The question was at which shear strain between [001] and [100] the Fermi velocity of Ti2SiGe (Pmmm) reaches 3.647 ×10⁵ m/s, within 0.008 ×10⁵ m/s. We answered it with vdW-DF-cx calculations in VASP. Calculations could be set up at 0, +1.5, +3 and +4.5 % and at no other settings.

Starting at 0 %, we obtained 3.691 ×10⁵ m/s. After the first run at the end of the range gave too high a value, the only settings left were on one side of it. We ran +3 % next. The result was 3.631 ×10⁵ m/s. From a linear estimate through the last two runs, the target lay at about +2.2 %. We ran the nearest available setting, +1.5 %, and got 3.670 ×10⁵ m/s. We found no setting that hit 3.647 ×10⁵ m/s within the tolerance. The neighbouring settings +1.5 % and +3 % fell on either side of it, and the closer result came from +3 %, at 3.631 ×10⁵ m/s. A straight line through both results crossed the target near +2.4 %.

The runs described above are collected in the following table, in the order they were made.

| strain (%) | mean Fermi velocity (×10⁵ m/s) |
|---|---|
| 0 | 3.691 |
| 3 | 3.631 |
| 1.5 | 3.670 |